Target: a mean nearest-neighbour distance of 2.553 Å (tolerance 0.001 Å) for Ti2PBr (P-6m2), adjusted through the biaxial strain in the (0001) plane. Method: PBE, GPAW. Calculations are available only at -1, 0, +1 and +2 %.

The first run, at 0 %, gives 2.545 Å. It is known that stretching a crystal usually moves its atoms apart. As the value so far is too low, the next run used +2 % and yielded 2.560 Å. A straight line through the last two runs reaches the target at about +1.1 %. The nearest available setting is +1 %, which gives 2.552 Å. With this result inside the tolerance, the search is complete. It required three runs.